Which of the crystals of space group P6_3mc reaches a wanted volume per atom

Among 13 crystals of space group P6_3mc, I search for a volume per atom of 26.1 Å³ within 0.6 Å³, using PET-MAD-S 1.6+D3(BJ) in UPET for one candidate after another. I already have the mean atomic mass for every candidate, as listed here.

```
candidate,mean atomic mass (u)
Al2SeS,41
CdI2,122
CdS,72
CdCl2,61
WAsBr,113
Ga2SeS,63
MoTeS,85
ZnTe,96
PbI2,154
In2SeS,85
GaAl3N4,26
SnSe2,92
Hg3AsSe4I,124
```

My choice was guided by earlier results for crystals of space group P6_3mc. In these, a higher mean atomic mass mostly comes with a larger volume per atom. ZnTe comes first, and its volume per atom is 28.0 Å³. The result is too high. I move to a lower mean atomic mass and try MoTeS (85 u), which gives 21.1 Å³. The last two results, joined by a straight line, suggest a mean atomic mass of about 93 u. I take SnSe2 (92 u) as the nearest candidate left and get 26.1 Å³. So this crystal is the one I was looking for, found after three runs.